Which of the crystals that contain calcium reaches the target formation energy

The study searches 12 crystals that contain calcium for one with a formation energy of -2.789 eV/atom, within 0.080 eV/atom. We compute the formation energy for one candidate after another, using HSE06 in the unnamed code.

Each candidate already has a calculated mean nearest-neighbour distance, shown in the table.

| candidate | structure | mean nearest-neighbour distance (Å) |
|---|---|---|
| CaGeO3 | cubic perovskite | 2.0200 |
| BaSr2CaSb2O | I4mm | 2.8213 |
| CaCuP | P6_3/mmc | 2.5772 |
| Ca2Ti2O5 | P4/mmm | 2.0863 |
| Ba2SrCaLi4Bi4 | C2/m | 3.0556 |
| CaPb3F8 | Pm-3m | 2.4632 |
| CaCu2S2 | P-3m1 | 2.4843 |
| Ca2Ni2O5 | P4/mmm | 1.9948 |
| Ca5SeS4 | C2/m | 2.8456 |
| Ca2AuBrO2 | R-3m | 2.2806 |
| CaZrF6 | Fm-3m | 2.0414 |
| CaInAgSe3 | Cm | 2.6352 |

Among crystals that contain calcium, a larger mean nearest-neighbour distance mostly goes with a higher formation energy, according to earlier results. The search uses this to pick the next candidate.

BaSr2CaSb2O comes first and gives -1.689 eV/atom. The result exceeds the target. We therefore pick CaPb3F8, whose mean nearest-neighbour distance is smaller at 2.4632 Å, and obtain -2.803 eV/atom. That matches the target of -2.789 eV/atom, and the search stops after two runs.